The aim is to find, among 13 crystals of space group P4/mbm, one with a density of 8.485 g/cm³, within 0.200 g/cm³. Candidates are calculated one by one with r2SCAN in VASP.

Each candidate's mean atomic mass is known in advance and listed below.

| candidate | mean atomic mass (u) |
|---|---|
| MoTeO6 | 39.94 |
| Li2Ge5 | 53.86 |
| Lu2CdPd2 | 135.04 |
| Mo3B2 | 61.89 |
| Sr2HfSnO6 | 56.84 |
| Li2Pb5 | 149.98 |
| La2CdRh2 | 119.21 |
| SrHfO3 | 62.82 |
| Ga2Mo3 | 85.46 |
| Li2Sn5 | 86.78 |
| KCaI3 | 91.98 |
| NaNbO3 | 32.78 |
| La2InCu2 | 103.95 |

Among crystals of space group P4/mbm, earlier results link a higher mean atomic mass to a higher density in most cases. The search uses this.

The first run, on KCaI3, yields 3.477 g/cm³. The value falls short of the target, which points to a higher mean atomic mass. Li2Pb5, with 149.98 u, gives 9.267 g/cm³. A linear estimate gives a mean atomic mass of about 142.15 u for the target. Among those left, Lu2CdPd2 with 135.04 u is closest, and its value is 10.722 g/cm³. For Lu2CdPd2, the result moved away from the target. The mean atomic mass is only a rough guide, and another candidate comes next. Since the result lies above the target, La2InCu2 comes next, with a lower mean atomic mass of 103.95 u. Its value is 7.107 g/cm³. A straight line through the last two results puts the target at a mean atomic mass of about 115.80 u. Of the remaining candidates, La2CdRh2 comes nearest, at 119.21 u, and gives 8.472 g/cm³. The search ends here. This crystal meets the target of 8.485 g/cm³.